Goal for Sr2PtTeO6 (I4/m): find the biaxial strain in the (100) plane that gives a density of 7.06 g/cm³, to within 0.01 g/cm³. Runs are done in VASP at the PBE level. The available settings are -1.5, -0.75, 0, +0.75 and +1.5 %, and no others can be run.

First run at 0 %: 7.10 g/cm³. Current value too high. As stretching a crystal usually lowers its density, +1.5 % is the setting to try now. It gives 7.01 g/cm³. Straight-line estimate: +0.67 %. The run at +0.75 %, nearest to it, yields 7.05 g/cm³. That is within the tolerance of the target, so the search stops here.

For reference, here is the full list of runs so far, oldest first.

```
strain (%)  density (g/cm³)
0                      7.10
1.5                    7.01
0.75                   7.05
```